Screening crystals that contain copper for a target Young's modulus

The search covers 11 crystals that contain copper. The target is a Young's modulus of 98.81 GPa with a tolerance of 4.00 GPa, and each candidate is calculated singly with HSE06 in VASP 6.6.1. Previous calculations have determined the volume per atom of all candidates. The table gives these results.

| candidate | structure | volume per atom (Å³) |
|---|---|---|
| GaCuSe2 | I-42d | 22.17 |
| Al2CuAuSe4 | I-4 | 23.01 |
| Ga2CuAgO4 | P-6m2 | 11.56 |
| ScCuS2 | R-3m | 21.99 |
| AlCuSe2 | I-42d | 21.89 |
| Al2CuAgTe4 | I-4 | 29.13 |
| ScCuSe2 | R-3m | 25.32 |
| Ga2CuAgSe4 | I-4 | 23.56 |
| Sc2CuAgO4 | P-6m2 | 13.40 |
| Al2CuAgO4 | P-6m2 | 10.51 |
| Y2CuAgO4 | P-6m2 | 15.91 |

Earlier work on crystals that contain copper links the volume per atom to the Young's modulus inversely. Where the volume per atom is larger, the Young's modulus mostly falls. This guides the selection.

The first candidate is GaCuSe2. Its Young's modulus comes out as 80.50 GPa. The value falls short of the target, so the search moves to a smaller volume per atom. The next candidate, AlCuSe2, has 21.89 Å³. It yields 79.18 GPa. The result for AlCuSe2 moved away from the target, against the rule of thumb. The volume per atom is therefore not all that counts. The search goes on. Since the result is too low, a candidate with a smaller volume per atom is chosen. Sc2CuAgO4 has a volume per atom of 13.40 Å³ and gives 121.18 GPa. A linear estimate based on the two most recent results suggests a volume per atom of about 17.92 Å³. The nearest remaining crystal is Y2CuAgO4, whose volume per atom is 15.91 Å³. It gives 97.19 GPa. This is the crystal that was looked for. No further candidate needs to be examined.